Among 12 crystals that contain oxygen, I looked for one with an effective electron mass of 0.39 mₑ, within 0.04 mₑ, calculating the effective electron mass with WC in FLEUR for one candidate at a time. For the structures themselves, I relied on an earlier relaxation with r2SCAN.

As a starting point, here are the minimum direct gaps of the candidates from earlier calculations.

```
candidate           minimum direct gap (eV)
Sr2CaO3 (P-3m1)                        3.44
ScAlO3 (R-3c)                          3.99
LaAl2BiO6 (P-3m1)                      2.47
Mg2ZrTiO6 (P4/mmm)                     1.01
Sr2GaSbO6 (Fm-3m)                      1.07
HfTiPb2O6 (R3m)                        2.70
LuYO3 (R-3c)                           2.99
Na3LiO2 (Pn-3m)                        2.49
ZrO2 (P4_2/nmc)                        4.10
Mg2ZrSnO6 (Fm-3m)                      0.98
MgZnO2 (P-3m1)                         1.94
Li3BrO (Pm-3m)                         4.33
```

The search was guided by a trend seen in earlier results for crystals that contain oxygen, namely that a larger minimum direct gap mostly comes with a larger effective electron mass.

The first calculation, for LuYO3, gave 0.45 mₑ.

This value is too high. A smaller minimum direct gap was called for, so I chose HfTiPb2O6, at 2.70 eV, which gave 1.18 mₑ.

Against the rule of thumb, HfTiPb2O6 took the value away from the target, which shows that the minimum direct gap is not all that counts. The search continued from there. As the value was too high, I moved to Mg2ZrSnO6, whose minimum direct gap of 0.98 eV is smaller. It gave 0.27 mₑ.

A straight line through the last two results puts the target at a minimum direct gap of about 1.21 eV. Of the candidates left, Sr2GaSbO6 comes nearest, at 1.07 eV, and it gave 0.20 mₑ.

This went against the rule of thumb: with Sr2GaSbO6, the value moved further from the target. Evidently the minimum direct gap is not the only factor, and I continued. To bring the value up, the next crystal needed a larger minimum direct gap. I took MgZnO2, with 1.94 eV, and the result was 0.30 mₑ.

From a linear estimate through the last two results, a minimum direct gap of about 2.72 eV would be needed. The nearest candidate left was Na3LiO2, at 2.49 eV, giving 0.38 mₑ.

This is the crystal sought. The search took six runs in total.